**A search through crystals that contain antimony for a wanted effective electron mass**

Which of 10 crystals that contain antimony has an effective electron mass of 0.477 mₑ, within 0.020 mₑ? To answer this, the effective electron mass was calculated one candidate at a time using r2SCAN in VASP 6.6.1. These calculations start from crystal structures which had been relaxed with PBE beforehand. The table below gives the band gap for each candidate, taken from earlier calculations.

```
candidate      structure  band gap (eV)
NaSbO2              C2/c            1.8
NaSbSeS              R3m            1.1
CsKAgSbCl6         F-43m            1.7
BiSbTe3               C2            0.5
VBi2SbO8             P-1            1.4
Al2In3Sb3P2         Imm2            0.5
TaBi2SbO8           Immm            0.6
Al2Ga2SbAs3           Pm            0.6
K8Ag2Au2BiSb3         Cm            1.3
Cs2BiSbO4             C2            2.6
```

Since earlier results for crystals that contain antimony show that a larger band gap generally comes with a larger effective electron mass, this was used as a guide in the search. The first calculation was done for NaSbSeS, and the result is 0.219 mₑ. Because the last result is too low, CsKAgSbCl6 was taken next, as its band gap of 1.7 eV is larger, and the calculation gives 0.366 mₑ. The result is too low, which points to a larger band gap. The next candidate is therefore NaSbO2, with a band gap of 1.8 eV, and it gives 0.450 mₑ. Since the result is too low, I chose a crystal with a larger band gap next, namely Cs2BiSbO4 (2.6 eV), and it gives 0.907 mₑ. Over four runs, no crystal with the desired properties turned up. According to the guiding rule and the values computed along the way, the band gap of the wanted crystal ought to lie between 1.8 eV and 2.6 eV, but none of the remaining candidates does. The nearest value we reached was NaSbO2's, at 0.450 mₑ.